# Searching crystals that contain niobium for a chosen mean nearest-neighbour distance

Which of 12 crystals that contain niobium has a mean nearest-neighbour distance of 2.126 Å, within 0.030 Å? We calculated the mean nearest-neighbour distance one candidate at a time with PET-OMAD-S in UPET. The mean atomic mass, already known for every candidate, is listed below.

| candidate | structure | mean atomic mass (u) |
|---|---|---|
| Nb2S5 | Pmmn | 49.4 |
| NbAl2 | I4/mmm | 49.0 |
| Nb4V2C3 | C2/m | 56.6 |
| ZrNb2 | P-6m2 | 92.3 |
| TiNbAl12W2 | Pmmm | 52.0 |
| NbVN2 | P-6 | 43.0 |
| TaNb2P3 | P-3m1 | 76.6 |
| TaNbW2 | Pm | 160.4 |
| TaNbAsP | Cm | 94.9 |
| NbW | R-3m | 138.4 |
| NbVSiC | R3m | 46.0 |
| TiNbRu6 | P4/mmm | 93.4 |

The choice is guided by earlier results for crystals that contain niobium, in which a higher mean atomic mass mostly came with a larger mean nearest-neighbour distance.

The first candidate is TaNb2P3, whose mean nearest-neighbour distance comes out as 2.494 Å.

Too high, so a lower mean atomic mass was needed next. NbVSiC, with a mean atomic mass of 46.0 u, yields 2.202 Å.

The value is above the target, and the next candidate therefore has a lower mean atomic mass. For NbVN2, with 43.0 u, the result is 2.108 Å.

This lies within the tolerance around the target of 2.126 Å, so this crystal is the one sought, found after three runs.